GaInS2 (P-6m2): adjusting the biaxial strain in the (0001) plane to set the band gap

Runs with PBE0@PBE in GPAW were used to locate the biaxial strain in the (0001) plane at which the band gap of GaInS2 (P-6m2) equals 2.194 eV to within 0.050 eV. The crystal structures were relaxed with PBE+D3(BJ) beforehand, and these calculations use those geometries. Runs are restricted to the following settings: 0, +1.5, +3 and +4.5 %.

Starting at 0 %, the result is 2.522 eV.

The first result, taken at the outermost setting, exceeded the target. The search can only move one way from there, so +3 % followed, giving 1.910 eV.

The straight line through the two most recent points crosses the target at about +1.6 %. Running at +1.5 %, the nearest option, gives 2.215 eV.

The search ends at +1.5 %, where the value of 2.215 eV meets the target. It needed three runs.